The target is a Young's modulus of 81 GPa, within 9 GPa. The candidates are 14 crystals of the CsCl type. Each run uses PET-OMAD-S in UPET 0.3.1 on one candidate. The table shows the volume per atom for each candidate. These values were obtained in earlier calculations.

| candidate | volume per atom (Å³) |
|---|---|
| AlOs | 13.4 |
| GaNi | 11.9 |
| SrMg | 35.1 |
| ScCd | 21.1 |
| PdSi | 13.9 |
| TlHg | 26.5 |
| ScRh | 16.1 |
| GaRu | 13.3 |
| GaIr | 13.8 |
| NbW | 16.5 |
| TiFe | 12.4 |
| ZrZn | 17.8 |
| RbI | 41.2 |
| HfBe | 14.8 |

Among crystals of the CsCl type, a larger volume per atom mostly goes with a lower Young's modulus. The search uses this to pick candidates.

The first candidate is ZrZn. Its Young's modulus comes out as 93 GPa.

The value is above the target. The next candidate should have a larger volume per atom. ScCd has 21.1 Å³, and it gives 78 GPa.

The target of 81 GPa is reached within the tolerance. This crystal is the answer, found after two runs.